At which biaxial strain in the (110) plane does the maximum atomic spin moment of FeCoMo4B4 (P4/m) come to 2.23 μB, within 0.01 μB? This is determined here by calculations with r2SCAN+rVV10, carried out in VASP. The crystal structures used here had been relaxed beforehand with PBE. Runs can be performed at -2, -1, 0, +1 and +2 %, and at no settings in between.

A first calculation at 0 % returns 2.30 μB. This is too high, and a single run does not show which direction to go, so a second run is made at −2 %. It gives 2.23 μB. This meets the target of 2.23 μB within the tolerance, so the search stops after two runs.